Volume per atom among crystals of two elements

Which of 10 crystals of two elements has a volume per atom of 13.91 Å³, within 0.30 Å³? The volume per atom is calculated with WC in SIESTA, one candidate at a time.

The following table lists the mean atomic mass of each candidate, which is already available.

| candidate | structure | mean atomic mass (u) |
|---|---|---|
| Ru7Si4 | P-6m2 | 74.53 |
| TiSi | I-4m2 | 37.98 |
| TaSi | rock salt | 104.52 |
| Ag3Bi | Cu3Au type | 133.15 |
| GeSn | wurtzite | 95.67 |
| TiFe | CsCl type | 51.86 |
| Fe2Ni | I4/mmm | 56.79 |
| PdRh3 | Cu3Au type | 103.79 |
| PbO2 | rutile | 79.73 |
| SnO2 | P4_2/mnm | 50.24 |

For crystals of two elements, earlier results indicate that the volume per atom is mostly larger where the mean atomic mass is higher. The choice of candidates follows this.

1. A first calculation for SnO2 gives 12.44 Å³.
2. Below the target, the search moves to a higher mean atomic mass and takes Fe2Ni (56.79 u). This gives 11.00 Å³.
3. Contrary to the rule of thumb, Fe2Ni lies further from the target. The mean atomic mass alone does not decide the result, and the search goes on. Being below the target, this calls for a higher mean atomic mass. Ru7Si4, at 74.53 u, gives 14.11 Å³.

This crystal satisfies the tolerance and is the one looked for, and the search concludes after three runs.